Using UPET with PET-MAD-S 1.6, the search determines the strain along [1-100] under uniaxial stress at which the transverse strain of GaInN2 (P3m1) equals 0.444 %, within a tolerance of 0.040 %. Calculations are limited to a fixed set of settings, namely -1.5, -0.75, +0.75 and +1.5 %.

At +0.75 %, the starting point, the result is -0.212 %. The latest result is too low. The next setting is taken from the side indicated by the fact that a crystal that is stretched in one direction usually shrinks across it, so the search proceeds to -1.5 %, where the value is 0.417 %. With this, the target of 0.444 % is met within the tolerance, and no further runs are needed.